Screening crystals that contain nitrogen by longitudinal speed of sound

PET-OMat-S calculations in UPET 0.3.1, one candidate at a time, are used to find which of 11 crystals that contain nitrogen has a longitudinal speed of sound of 6.2 km/s to within 0.1 km/s. Candidates with their known mean atomic mass:

| candidate | mean atomic mass (u) |
|---|---|
| YSc4InN6 (Cm) | 39 |
| Zr2CrCN2 (P-3m1) | 46 |
| Ba3Sr3V2N6 (P-6) | 61 |
| LaHfN2 (P4/mmm) | 86 |
| V3Cr2N5 (C2/m) | 33 |
| Sc3Ga2N5 (Immm) | 34 |
| Hf3Ti4N7 (Immm) | 59 |
| ZrNb6N7 (R-3m) | 53 |
| Y2Sc5InN8 (Pm) | 39 |
| Zr5SiN8 (F-43m) | 43 |
| HfNbRuN3 (P3m1) | 69 |

In earlier results for crystals that contain nitrogen, mean atomic mass and longitudinal speed of sound mostly move in opposite directions: a higher mean atomic mass goes with a lower longitudinal speed of sound. The next candidate is chosen on that basis. First candidate: LaHfN2, longitudinal speed of sound 5.7 km/s. The result is too low. Moving to a lower mean atomic mass, HfNbRuN3 at 69 u gives 6.2 km/s. This crystal is the one that was looked for, and the search ends.